Problem: which of 11 crystals of space group P4/mmm has a mean nearest-neighbour distance of 2.1223 Å, within 0.0400 Å? The mean nearest-neighbour distance is calculated with PBE in CP2K 2026.2, one candidate at a time.

Each candidate's mean atomic mass is listed here:

\begin{tabular}{lr}
\hline
candidate & mean atomic mass (u) \\
\hline
Re6SiGeC2 & 124 \\
NaCuO & 34 \\
Ga2Co & 66 \\
IrWO6 & 59 \\
SrTi2SnO6 & 40 \\
GaH2F & 23 \\
Sr2HfTiO6 & 50 \\
CdGe3Te2S2 & 81 \\
Ca2VGeO6 & 30 \\
SnPbSeS & 109 \\
Rb2PdCl4 & 60 \\
\hline
\end{tabular}

Earlier results for crystals of space group P4/mmm show that those with a higher mean atomic mass mostly have a larger mean nearest-neighbour distance. This guides the choice of the next candidate.

The first candidate is NaCuO, with a mean nearest-neighbour distance of 2.0417 Å.

To bring the value up, Sr2HfTiO6 is taken next, since its mean atomic mass is higher (50 u). The result is 2.1633 Å.

Next comes SrTi2SnO6, whose mean atomic mass of 40 u is nearest to 45 u, where a straight line through the last two results reaches the target. It gives 2.1374 Å.

The search therefore ends here, after three runs, with the crystal that reaches 2.1223 Å.